### Finding the biaxial strain in the (010) plane that gives Zn2SiGeN4 (Pc) the wanted band gap

This search concerns Zn2SiGeN4 (Pc). We want the biaxial strain in the (010) plane at which its band gap is 3.419 eV, within 0.030 eV. All runs use r2SCAN in VASP. We did not relax the structures with the same method. The relaxation was done before, with PBEsol. Pick the setting from this list: -3, -1.5, 0, +1.5 and +3 %. Other values cannot be run.

Run 1 is at 0 %. We get 3.197 eV. Too low. With only one run, the direction is unknown. So we try −1.5 % next and get 3.328 eV. A linear estimate from the last two runs gives about −2.5 %. The nearest setting available is −3 %. There we get 3.416 eV. This is within the tolerance, so the search ends.

The following table gives each run from the steps above, in the order they were made.

| strain (%) | band gap (eV) |
|---|---|
| 0 | 3.197 |
| −1.5 | 3.328 |
| −3 | 3.416 |